**WMoS4 (P-3m1): biaxial strain in the (0001) plane required for a given density**

Task: find the biaxial strain in the (0001) plane at which the density of WMoS4 (P-3m1) reaches 6.805 g/cm³, within 0.020 g/cm³. Calculations use LDA in SIESTA 5.4.2. The search is confined to -3, -2, -1 and 0 %, since runs are possible at these settings only.

The initial calculation is made at 0 % and returns 6.703 g/cm³. The result so far is too low, and stretching a crystal usually lowers its density. On that basis the search continues with -2 %, which returns 6.914 g/cm³. A straight line through the last two runs reaches the target at about -1.0 %. The nearest available setting, -1 %, gives 6.812 g/cm³. This is within tolerance of the target, and the search ends.

The table below lists all runs described above, in the order in which they were made.

\begin{tabular}{lr}
\hline
strain (\%) & density (g/cm³) \\
\hline
0 & 6.703 \\
-2 & 6.914 \\
-1 & 6.812 \\
\hline
\end{tabular}